Finding the share of C replaced by Si that gives C (P6_3/mmc) the wanted density

So, for C (P6_3/mmc), we're looking for the share of C replaced by Si where the density comes out at 3.536 g/cm³, within 0.060 g/cm³. Each run is a PBE calculation in GPAW. Before guessing, remember that the setting can only be 0, 37.5, 62.5, 87.5 and 100 %, because those are the runs we are able to do.

We start at 37.5 % and get 3.153 g/cm³. Since the value is below the target and one run doesn't show the direction, we add a second run at 87.5 %, which gives 2.412 g/cm³. A linear estimate from the last two runs points to about 12 %. Taking the nearest available setting, 0 %, we get 3.509 g/cm³. That is within the tolerance, so we stop.